# Worked solution: matching the density of InAgAsI (R3m) by choice of biaxial strain in the (11-20) plane

The task is to find the biaxial strain in the (11-20) plane that brings the density of InAgAsI (R3m) to 6.015 g/cm³ within 0.010 g/cm³. I use LDA in VASP 6.6.1 for each run. The settings available to me are -4.5, -3, -1.5 and 0 %, and nothing in between.

The first run, at 0 %, gives 5.920 g/cm³. So far the value is too low. From physics, stretching a crystal usually lowers its density. I therefore continue with −3 %, and the result is 6.107 g/cm³. A linear estimate from the last two runs puts the target at about −1.5 %. I use the nearest setting, −1.5 %, and obtain 6.013 g/cm³. Answer: −1.5 %. The value there, 6.013 g/cm³, meets the target after three runs.